Calculations with r2SCAN in VASP 6.6.1, one candidate at a time, are to find which of 11 strontium vacancies has a defect formation energy of 9.9 eV within 0.3 eV.

The outward shift of the neighbours of each candidate, known from earlier calculations, is listed below.

\begin{tabular}{lrrr}
\hline
candidate & crystal structure & defect & mean outward shift of neighbours (Å) \\
\hline
BaSr7Ti8O24 & Pm-3m & Sr vacancy (site 3 of 3), cell of 39 atoms & 0.075 \\
KSrNbPO6 & F-43m & Sr vacancy, cell of 39 atoms & 0.025 \\
SrPtAs & P6\_3/mmc & Sr vacancy, cell of 23 atoms & 0.001 \\
SrGa2Te4 & Cccm & Sr vacancy, cell of 27 atoms & 0.000 \\
SrCa & P4/mmm & Sr vacancy, cell of 31 atoms & -0.049 \\
Sr2SnS4 & Ama2 & Sr vacancy (8-fold site), cell of 27 atoms & 0.099 \\
Sr3Te2Se & P-6m2 & Sr vacancy (next to 6 Te), cell of 23 atoms & 0.016 \\
SrSi2 & P4\_132 & Sr vacancy, cell of 23 atoms & 0.053 \\
Sr2ZrRuO6 & I4/m & Sr vacancy, cell of 29 atoms & 0.057 \\
Sr3P4 & Fdd2 & Sr vacancy (site 2 of 2), cell of 27 atoms & 0.023 \\
Sr2TaInO6 & C2/m & Sr vacancy, cell of 29 atoms & 0.263 \\
\hline
\end{tabular}

The choice is guided by earlier results for strontium vacancies, in which the defect formation energy is mostly higher where the outward shift of the neighbours is larger. The calculation for the Sr vacancy in Sr2ZrRuO6, taken first, yields 5.9 eV. The result is too low, which points to a larger outward shift of the neighbours. The next candidate is therefore the Sr vacancy in Sr2SnS4, with an outward shift of the neighbours of 0.099 Å, and it gives 7.9 eV. This result is too low, so a crystal with a larger outward shift of the neighbours is taken next: the Sr vacancy in Sr2TaInO6, with an outward shift of the neighbours of 0.263 Å. It gives 9.8 eV. With this value inside the tolerance, the search is complete after three runs.